This section seeks the pressure that brings the lattice parameter c of Li2AgGe (R-3m) to 42.075 Å, within 0.060 Å. The calculations are done with PET-OMAD-S in UPET 0.3.1. Within this work, runs are possible at 0, 1.5, 3 and 6 GPa and at no other settings.

The first run, at 3 GPa, gives 41.789 Å. It is known that pressure usually shortens the lattice parameters. With the present value too low, the next run therefore uses 0 GPa, which yields 42.465 Å. From a straight line through the last two points, about 1.7 GPa should reach the target. Running at the nearest setting, 1.5 GPa, gives 42.108 Å. Since this result is close enough to the target of 42.075 Å, the search ends.

In the table below, the runs described above appear in the order in which they were carried out.

```
pressure (GPa)   c (Å)
3               41.789
0               42.465
1.5             42.108
```